Using PBEsol in VASP, we look for the biaxial strain in the (001) plane that brings the density of AlCuSe2 (I-42d) to 4.78 g/cm³, with a tolerance of 0.01 g/cm³. The available settings are limited to -1.5, 0, +1.5 and +3 %.

The first run, at +3 %, gives 4.74 g/cm³. Our current value is too low, and stretching a crystal usually lowers its density. The search therefore moves to +1.5 %, which gives 4.78 g/cm³. The result is close enough to the target, so we are done after two runs.